We seek the pressure at which C (diamond) attains a band gap of 5.514 eV, within 0.004 eV, using G0W0@PBE calculations in VASP 6.6.1. Structural relaxation had been carried out in advance with PBEsol. Calculations are, however, available only at 0, 4, 8, 12 and 16 GPa, so the answer must be drawn from these settings alone.

The calculation at 16 GPa returns 5.577 eV. 12 GPa is taken next, because the first run, made at the outermost setting, returned a value that was too high and so left only one direction open. The value at 12 GPa is 5.557 eV. A straight line through the last two runs reaches the target at about 3.4 GPa. The nearest available setting is 4 GPa, which gives 5.512 eV. With the target met to within the tolerance, nothing further is required.

The table that follows sets out all of these runs in the sequence in which they were performed.

| pressure (GPa) | band gap (eV) |
|---|---|
| 16 | 5.577 |
| 12 | 5.557 |
| 4 | 5.512 |